Picking a crystal with a set shear modulus from crystals that contain gallium

Which of 8 crystals that contain gallium has a shear modulus of 41.0 GPa, within 0.6 GPa? The shear modulus is calculated for one candidate at a time, with SevenNet-0 in SevenNet.

For each candidate, the mean nearest-neighbour distance is already available from earlier calculations.

| candidate | mean nearest-neighbour distance (Å) |
|---|---|
| GaIn2P3 (Cc) | 2.45 |
| Ba3VGa3Si2O14 (P321) | 1.87 |
| Ga3InAs4 (P-43m) | 2.52 |
| Ga2Cd3O6 (R3m) | 2.10 |
| Ga4As3P (Amm2) | 2.43 |
| Eu3GaO (Pm-3m) | 2.69 |
| Mg6GaSn (P4/mmm) | 3.08 |
| Ga2InSb3 (Cm) | 2.73 |

The choice here is guided by earlier results for crystals that contain gallium: a larger mean nearest-neighbour distance mostly comes with a lower shear modulus. First in line is Mg6GaSn, with a calculated value of 7.5 GPa. To bring the value up, the search moves to a smaller mean nearest-neighbour distance. With 1.87 Å, Ba3VGa3Si2O14 is chosen, and it gives 40.8 GPa. This is the crystal that was sought, and no further candidates need to be checked.